For AlGa2InAs4 (Cm), the question was at which strain along [001] under uniaxial stress its mean nearest-neighbour distance would equal 2.4479 Å, within 0.0005 Å. It was answered with LDA calculations run in VASP. The calculations could be set up only at the following settings: -1.5, -0.75, 0, +0.75 and +1.5 %.

A first run was made at +1.5 %, giving 2.4524 Å. The value so far was too high. Since stretching a crystal usually moves its atoms apart, the next run used 0 %, which gave 2.4478 Å. Since this lay within the tolerance, the search was complete. Interpolated between the runs, the setting for exactly 2.4479 Å was about +0.033 %.